Finding the pressure at which YSc3InN5 (Imm2) reaches a target density

The goal is a density of 5.754 g/cm³ for YSc3InN5 (Imm2), within 0.020 g/cm³, by adjusting the pressure. The runs below were done with PBEsol in Quantum ESPRESSO. The set of settings is fixed at 0, 5, 10 and 15 GPa, and runs outside that set are not possible.

The first run, at 0 GPa, gives 5.614 g/cm³.

So far the result is too low, and because pressure raises the density, the search moves to 10 GPa. That run gives 5.882 g/cm³.

A straight line through the last two runs reaches the target at about 5.2 GPa. The nearest available setting is 5 GPa, which gives 5.753 g/cm³.

That is within tolerance of the target, so the search stops here.